**Selecting among lead-doped crystals by substitution energy**

The task is to find, among 14 lead-doped crystals, a crystal with a substitution energy of 6.1 eV. The tolerance is 0.3 eV. The calculations use PBEsol in VASP, one candidate at a time.

Earlier calculations give the distance to the site's neighbours of each candidate. The table lists them.

| candidate | crystal structure | defect | mean distance to neighbours (Å) |
|---|---|---|---|
| AlGa2N3 | Cmc2_1 | Pb-doped, cell of 24 atoms | 2.22 |
| LiAlO2 | R-3m | Pb-doped, −0.75% biaxial strain in the (0001) plane, cell of 28 atoms | 2.20 |
| K2AgBiSb2 | P-4m2 | Pb-doped, cell of 24 atoms | 3.01 |
| MgCu4Sn | F-43m | Pb-doped, cell of 24 atoms | 2.95 |
| NaScO2 | R-3m | Pb-doped, +4.5% biaxial strain in the (0001) plane, cell of 28 atoms | 2.59 |
| AlGaO3 | R-3 | Pb-doped, cell of 40 atoms | 2.27 |
| In2Au2SnSb | Pmm2 | Pb-doped, cell of 24 atoms | 3.20 |
| Al2Ga3InN6 | Pm | Pb-doped, cell of 24 atoms | 2.22 |
| LaCuSeO | P4/nmm | Pb-doped, cell of 32 atoms | 2.42 |
| Ga3AlN4 | Pm | Pb-doped, cell of 32 atoms | 2.26 |
| ThGa2 | P6/mmm | Pb-doped, −0.75% biaxial strain in the (0001) plane, cell of 24 atoms | 2.58 |
| Nb2SnC | P6_3/mmc | Pb-doped, cell of 32 atoms | 3.11 |
| Au3AsS3 | R3c | Pb-doped, cell of 28 atoms | 2.73 |
| CaCuP | P6_3/mmc | Pb-doped, cell of 24 atoms | 2.63 |

For lead-doped crystals, earlier results link distance to the site's neighbours and substitution energy. When the distance to the site's neighbours is larger, the substitution energy is mostly lower. This guides the search.

1. Pb-doped LiAlO2 is the first candidate. It gives a substitution energy of 10.2 eV.
2. This is above the target. A larger distance to the site's neighbours should help. Pb-doped CaCuP has a distance to the site's neighbours of 2.63 Å, and its result is 2.6 eV.
3. By a straight line through the last two results, the target lies near a distance to the site's neighbours of 2.43 Å. We take Pb-doped LaCuSeO, whose distance to the site's neighbours of 2.42 Å is closest among those left. It gives 5.6 eV.
4. Drawing a straight line through the two latest results gives a distance to the site's neighbours of about 2.38 Å. The nearest candidate left is Pb-doped AlGaO3, with a distance to the site's neighbours of 2.27 Å. Its result is 4.6 eV.
5. With Pb-doped AlGaO3, the value moved the wrong way. The rule of thumb does not hold here. The distance to the site's neighbours alone does not decide the result. We continue. Since the result is too low, the next candidate has a smaller distance to the site's neighbours. It is Pb-doped AlGa2N3, whose distance to the site's neighbours is 2.22 Å. The calculation gives 6.3 eV.

This crystal meets the target within the tolerance. No further candidates are needed.